Finding the pressure at which Ag (fcc) reaches a target volume per atom

This search varies the pressure for Ag (fcc) until its volume per atom comes within 0.050 Å³ of 16.566 Å³. Each run uses r2SCAN in VASP. Runs are possible only at 0, 2.5, 5 and 7.5 GPa.

The first try uses 0 GPa and yields 17.319 Å³. The current result is too high. It is known that pressure lowers the volume per atom. This points to 5 GPa, which gives 16.586 Å³. This lies within the tolerance, so the search ends after two runs.